The search covers 13 crystals of space group R3m. Target: an elastic constant C11 of 167.7 GPa, within 6.0 GPa. Each run is one MACE-MPA-0 calculation in MACE for one candidate.

The table lists the volume per atom for each candidate. These values come from earlier calculations.

```
candidate   volume per atom (Å³)
Si5Ge4C                     19.6
Si7Sn3                      24.7
In5SbAs4                    31.0
Mg4CdTe5                    34.8
NiCuAgSn                    15.6
V2MnCoBi2                   17.8
Ga7As3P4                    22.0
KNbO3                       13.7
TiCrSiN                     11.4
AlGaIn2Sb4                  32.9
Y2Sc2GaN5                   12.4
Al2Ga2Sb3P                  27.6
CoPdRu2Si8                  14.9
```

For crystals of space group R3m, a larger volume per atom mostly means a lower elastic constant C11. We use this to choose the next candidate.

The search begins with In5SbAs4, which gives 79.0 GPa. Below the target. Next candidate: Ga7As3P4, with a smaller volume per atom of 22.0 Å³. Result: 133.8 GPa. A straight line through the last two results reaches the target at a volume per atom near 16.4 Å³. The closest candidate still left is NiCuAgSn (15.6 Å³), which gives 165.3 GPa. This is the crystal we wanted. It took three runs.